We sought, among 9 crystals that contain caesium, a crystal with a minimum direct gap of 3.851 eV, within 0.100 eV. The minimum direct gap was calculated for one candidate at a time with HSE06@PBE in GPAW. All calculations used structures that had been relaxed beforehand with r2SCAN. The following table gives the known mean atomic mass for every candidate.

| candidate | mean atomic mass (u) |
|---|---|
| CsTlICl (P4mm) | 124.91 |
| Cs4GePb3Br12 (Im-3m) | 109.24 |
| Cs2O (Pnnm) | 93.94 |
| Cs3HF2 (Immm) | 72.96 |
| CsClO4 (F-43m) | 38.73 |
| CsPbIF2 (P4/mmm) | 101.00 |
| Cs3BrCl2 (P-3m1) | 91.59 |
| CsAu3S2 (P-3m1) | 131.32 |
| CsPbBr3 (Pnma) | 115.96 |

Previous results for crystals that contain caesium show a general tendency for the minimum direct gap to be smaller when the mean atomic mass is higher, and candidates were chosen with this in mind.

The first calculation, for Cs3HF2, yields a minimum direct gap of 4.462 eV. Since the result is too high, a candidate with a higher mean atomic mass was selected, namely Cs3BrCl2 (91.59 u), which gives 5.670 eV. Contrary to the expected trend, Cs3BrCl2 moves the result away from the target, so the mean atomic mass cannot be the sole guide. Being above the target, this result points to a higher mean atomic mass. CsTlICl, with 124.91 u, was therefore calculated next and gives 3.234 eV. Joining the last two points by a straight line suggests a mean atomic mass of roughly 116.47 u. We therefore calculated CsPbBr3 (115.96 u), the closest of those left, obtaining 3.802 eV. This crystal meets the requirement, and no further candidates were examined.